Using SevenNet-l3i5 in SevenNet, I searched for the biaxial strain in the (111) plane that brings the density of CdS (zinc blende) to 4.74 g/cm³, within 0.01 g/cm³. The available settings are -3, -1.5, 0, +1.5 and +3 %. No runs are possible between or beyond these values.

My first run was at 0 %. It gave 4.58 g/cm³. At this point the result was too low. It is known that stretching a crystal usually lowers its density, and that told me which side to search on. The next setting was -1.5 %, with a result of 4.65 g/cm³. A straight line through the last two runs reaches the target at about -3.4 %. The nearest setting available is -3 %, and it gave 4.74 g/cm³. So -3 % is the setting I was looking for: it gives 4.74 g/cm³. The search ended after three runs.